Finding the share of Ge replaced by C that gives Ge (diamond) a target lattice parameter a

This search asks at which share of Ge replaced by C the lattice parameter a of Ge (diamond) reaches 4.1556 Å, within 0.1000 Å. PBE calculations in GPAW 26.7.0 answer it. A run is possible at 0, 37.5, 50, 87.5 and 100 %, and at no setting in between or beyond.

At 100 %, the first calculation yields 3.5680 Å. A value that is too low at the outermost setting leaves only one direction open. The search therefore tries 50 % next and obtains 4.6165 Å.

The last two runs, joined by a straight line, point to about 72 %. The closest available setting, 87.5 %, gives 3.8697 Å. No setting meets the target. The results at 50 % and 87.5 %, two neighbouring settings, bracket 4.1556 Å, but neither lies within the tolerance. The closest is 87.5 %, with 3.8697 Å, and a straight line between the two results reaches the target at about 73 %.